**Finding the pressure that gives TaSiSnC (Pmm2) a chosen volume per atom**

The task is to find the pressure at which TaSiSnC (Pmm2) has a volume per atom of 16.1 Å³, within 0.1 Å³. Calculations with PBE, run in Quantum ESPRESSO, provide the answer. The available runs cover 0, 2.5, 5, 7.5 and 10 GPa and nothing in between.

We start at 10 GPa and obtain 15.9 Å³. So far the result is too low, and pressure lowers the volume per atom. That points the search toward 7.5 GPa, where the value becomes 16.1 Å³. This result falls inside the tolerance, and the search stops here.